### On the biaxial strain in its plane required for a given effective electron mass of ZrTiPtS6 (single layer)

The task is to find the biaxial strain in its plane at which the effective electron mass of ZrTiPtS6 (single layer) reaches 1.06 mₑ, within 0.01 mₑ. This is answered by calculations with r2SCAN in VASP. The settings for which runs can be made are limited to 0, +0.75, +1.5 and +3 %. Values between or beyond these cannot be calculated.

A first run is made at 0 %. It gives 1.15 mₑ.

The first run, at the extreme setting, gave a value that was too high, which leaves only one direction open. The run at +0.75 % comes next and yields 1.10 mₑ.

A linear estimate from the last two results places the target at about +1.35 %. The closest setting available, +1.5 %, gives 1.07 mₑ.

This is within the tolerance, and the search ends here.

The runs described above are listed in the table below, in the order in which they were carried out.

```
strain (%)  electron mass (mₑ)
0                         1.15
0.75                      1.10
1.5                       1.07
```